Crystals that contain sulfur: selection by density

This search looks for a crystal among 10 crystals that contain sulfur whose density comes to 5.595 g/cm³, to within 0.200 g/cm³. Each is calculated in turn with r2SCAN+D3(BJ) in the unnamed code.

Known mean atomic mass for each candidate:

```
candidate,structure,mean atomic mass (u)
Zr3Hf2S10,C2/m,63
ScBiTe2S,R3m,108
Sb2S3,C2/m,68
TaS2,CdI2 type,82
PH20C20S12O4F6,P-1,14
TaS2,R3m,82
Sb2Se2S,R-3m,87
CuCSN,P6_3mc,30
Si2SeS3,P-3m1,39
InCuSeS,Cc,72
```

Earlier results on crystals that contain sulfur show a trend: where mean atomic mass is higher, density is mostly higher. Candidates are chosen with this in mind.

Starting point ScBiTe2S, result 6.170 g/cm³. The result is above target, so Sb2Se2S, with a lower mean atomic mass of 87 u, is next. It gives 5.515 g/cm³. That matches the target of 5.595 g/cm³, so this crystal is the answer. Search closed after two runs.